Here the aim is to adjust the biaxial strain in the (0001) plane until the basal-plane lattice thermal conductivity at 300 K of GaN (wurtzite) comes within 4.0 W/(m K) of 177.1 W/(m K). Each run is a calculation with PBEsol in VASP 6.6.1. It should be kept in mind that runs are possible at -1.6, -0.8, 0, +0.8 and +1.6 % and at no other settings.

Our starting point is 0 %, which gives 218.2 W/(m K). We are above the target, and from one result we cannot yet tell the direction. We therefore calculate at +0.8 % as well, with the result 198.1 W/(m K). A linear estimate from the last two runs places the target near +1.64 %. The closest setting we can use is +1.6 %, and there the result is 177.1 W/(m K). This lies within the tolerance, and we stop the search at this point.